For AlB7N8 (Fmm2), the density should reach 2.42 g/cm³, within 0.01 g/cm³. The pressure needed is found with r2SCAN+D3(BJ) in VASP. The choice is limited to 0, 0.5, 1 and 2 GPa, since runs are possible only there.

The search starts at 0 GPa, which gives 2.38 g/cm³. So far the result is too low, and pressure raises the density. The search therefore continues with 0.5 GPa, giving 2.42 g/cm³. This is within the tolerance, so the search ends after two runs.